The task: find the biaxial strain in the (001) plane at which the mean nearest-neighbour distance of MgCdHF3 (Cmcm) comes to 1.914 Å, within 0.001 Å. The runs use PBEsol in GPAW. The choice of settings is fixed. Calculations can be done at 0, +0.5, +1 and +1.5 %, and at no other values.

Run one is at +1 %. It yields 1.910 Å. We know that stretching a crystal usually moves its atoms apart. The current value is too low. This points to +1.5 % as the next setting. The result is 1.914 Å. Close enough. The target of 1.914 Å is reached, and the search ends after two runs.